### Worked example: tuning the density of ZrTiSi4 (Pmmn) through the biaxial strain in the (010) plane

Problem: at which biaxial strain in the (010) plane does the density of ZrTiSi4 (Pmmn) reach 4.262 g/cm³, within 0.010 g/cm³? We answer this with PBE calculations in CP2K. Calculations are available only at the following settings: 0, +1, +2 and +3 %.

At 0 %, the first result is 4.452 g/cm³. Physics tells us that stretching a crystal usually lowers its density. With the current value too high, the search moves to +1 %, which gives 4.388 g/cm³. A straight line through the last two runs reaches the target at about +3.0 %. The nearest available setting is +3 %, which gives 4.262 g/cm³. Since this result is within the tolerance of the target, no further run is needed.

Each run described so far appears in the following table, in order of execution.

```
strain (%)  density (g/cm³)
0                     4.452
1                     4.388
3                     4.262
```